# Search among films with (100) faces for a given ionisation energy

The question is which of 13 films with (100) faces reaches an ionisation energy of 5.3 eV, with a tolerance of 0.2 eV. Candidates are calculated individually with HSE06 in VASP 6.6.1. Before the present calculations, each structure was relaxed with PBE.

Earlier calculations give the band gap for every candidate, as shown in the following table.

| candidate | crystal structure | film | band gap (eV) |
|---|---|---|---|
| GeO2(100) | rutile | 4.5 Å | 4.105 |
| Si3Se2O4(100) | – | 8 Å, Se at the surface | 4.606 |
| HfTiO4(100) | P2_1 | 9.9 Å | 3.874 |
| Sc2GeTe3Se(100) | Imm2 | 8.7 Å | 1.087 |
| Si2Sn(100) | C2/m | 12.3 Å, H-capped | 1.228 |
| BiSbSe3(100) | Pnma | 5.8 Å | 1.484 |
| K2PdAs2(100) | Cmcm | 13.2 Å | 1.062 |
| YScN2(100) | – | 8 Å, Y at the surface | 0.777 |
| NbCuO3(100) | C2/m | 10.2 Å | 2.555 |
| GaIn2SbAs2(100) | Imm2 | 8.8 Å | 1.495 |
| ZrHfO4(100) | I-4m2 | 4.0 Å | 6.126 |
| GaAlAs2(100) | Pmn2_1 | 8.1 Å | 2.225 |
| Ga3Sb2P(100) | I-4m2 | 8.5 Å | 1.029 |

In earlier results for films with (100) faces, the band gap and the ionisation energy mostly rise together: a larger band gap comes with a higher ionisation energy. This is used to select candidates.

The search starts with GaAlAs2(100), which gives 5.8 eV. The result is too high, so the next candidate has a smaller band gap: GaIn2SbAs2(100), at 1.495 eV. It gives 5.2 eV. The value falls inside the tolerance. This is the crystal the search was for.